Which of these 11 films that contain caesium reaches a surface energy of 0.16 J/m², within 0.01 J/m²? We find out by running MACE-MPA-0+D3(BJ) in MACE 0.3.16 on one candidate after another. Earlier calculations give us the mean nearest-neighbour distance of every candidate, listed below.

| candidate | crystal structure | film | mean nearest-neighbour distance (Å) |
|---|---|---|---|
| CsCuO(100) | Cmcm | 8.9 Å | 2.2225 |
| CsCSN(100) | Pnma | 11.9 Å | 1.7772 |
| Cs2CdF4(001) | I4/mmm | 14.9 Å | 2.4877 |
| CsNiCl3(11-20) | P6_3/mmc | 10.6 Å | 2.5992 |
| CsLi2Cl3(110) | Cmcm | 7.3 Å | 2.5015 |
| Cs2GeI6(111) | Fm-3m | 6.5 Å | 3.0709 |
| Cs2ScCoBr6(10-10) | P-3m1 | 19.7 Å | 2.8557 |
| CsTlICl(110) | P4mm | 13.7 Å | 3.1818 |
| CsICl2(10-10) | R-3m | 5.4 Å | 2.8071 |
| Cs2Pt3Se2S2(110) | Fmm2 | 8.4 Å | 2.6196 |
| Cs3I2Br(100) | Cmmm | 12.6 Å | 3.7978 |

For films that contain caesium, earlier results suggest a simple rule: a larger mean nearest-neighbour distance mostly means a lower surface energy. We follow it here. First up is CsCuO(100), with a surface energy of 0.37 J/m². Above the target, so we choose CsICl2(10-10), whose mean nearest-neighbour distance of 2.8071 Å is larger, and obtain 0.18 J/m². Drawing a straight line through the two latest results, we expect the target near a mean nearest-neighbour distance of 2.8686 Å. We take Cs2ScCoBr6(10-10) (2.8557 Å) and get 0.19 J/m². The result for Cs2ScCoBr6(10-10) moved away from the target, against the rule of thumb, so the mean nearest-neighbour distance is not all that counts. We carry on with the search. Since the result is above the target, we pick Cs2GeI6(111), with a larger mean nearest-neighbour distance of 3.0709 Å. Result: 0.15 J/m². That matches 0.16 J/m² within the tolerance, so this crystal is our answer.